Which of 8 oxygen vacancies has a defect formation energy of 6.35 eV, within 0.10 eV? The defect formation energy is calculated with PBEsol in VASP for one candidate at a time. Earlier calculations provide the maximum shift of a host atom for every candidate, as collected in the following table.

```
candidate  crystal structure                                      defect  max. shift of a host atom (Å)
Ti3NbO8                 Cmmm   O vacancy (site 3 of 3), cell of 23 atoms                          0.416
Zr2SiGeO8                I-4  O vacancy (next to 1 Si), cell of 23 atoms                          0.196
ZnHgSeSO8                 Pm   O vacancy (site 3 of 6), cell of 23 atoms                          0.261
AlInO3                  C2/m   O vacancy (site 1 of 3), cell of 29 atoms                          0.292
AlGaO3                    Cm  O vacancy (next to 3 Al), cell of 29 atoms                          0.191
Ba2CdWO6               Fm-3m                 O vacancy, cell of 29 atoms                          0.761
Mg5ZnO6                 Cmmm   O vacancy (site 2 of 4), cell of 23 atoms                          0.017
CsPH2O4               P2_1/m   O vacancy (site 1 of 3), cell of 31 atoms                          1.051
```

The choice is guided by earlier results for oxygen vacancies: in these, a larger maximum shift of a host atom mostly comes with a lower defect formation energy. First comes the O vacancy in AlGaO3, with a defect formation energy of 6.58 eV. That is too high, so a crystal with a larger maximum shift of a host atom comes next: the O vacancy in ZnHgSeSO8, whose maximum shift of a host atom is 0.261 Å. It gives 2.54 eV. By a linear estimate from the last two results, the target corresponds to a maximum shift of a host atom of about 0.195 Å. The closest remaining candidate, the O vacancy in Zr2SiGeO8 at 0.196 Å, gives 5.84 eV. No crystal was found. According to the guiding rule and the values computed so far, the wanted structure should have a maximum shift of a host atom between 0.191 Å and 0.196 Å, but no untried candidate has a value in that range. The closest result was the 6.58 eV obtained for the O vacancy in AlGaO3.